# Matching a target elastic constant C13 within crystals that contain strontium

Among 12 crystals that contain strontium, we look for an elastic constant C13 of 44.6 GPa, within 2.0 GPa, and run PET-MAD-S 1.6 in UPET 0.3.1 on one candidate at a time. From earlier calculations, the volume per atom of each candidate is known:

| candidate | volume per atom (Å³) |
|---|---|
| Na2SrPbS4 (I-42m) | 26.14 |
| NaSrSb (P-62m) | 31.70 |
| BaSrCl2F2 (R-3m) | 25.58 |
| BaSrF4 (P4/nmm) | 17.95 |
| Sr2ZrHfO6 (P4/mmm) | 14.08 |
| Sr2Ag2PbAs (P-6m2) | 27.61 |
| BaSrF4 (R-3m) | 17.99 |
| Sr2ClF3 (R3m) | 20.00 |
| Sr3V2O8 (R-3m) | 14.04 |
| SrGa2 (P6/mmm) | 25.37 |
| SrMg2Bi2 (P-3m1) | 32.42 |
| BaSrBi (I4/mmm) | 41.38 |

The choice follows a trend in earlier results for crystals that contain strontium: a larger volume per atom usually comes with a lower elastic constant C13.

Our first calculation, on BaSrBi, returns 13.6 GPa. The result falls short of the target. We therefore pick Sr2Ag2PbAs, whose volume per atom is smaller at 27.61 Å³, and obtain 22.8 GPa. Since the value lies below the target, we choose a smaller volume per atom and calculate BaSrF4 (R-3m) (17.99 Å³), which gives 45.1 GPa. It is the crystal the search is after, so no further candidate is checked.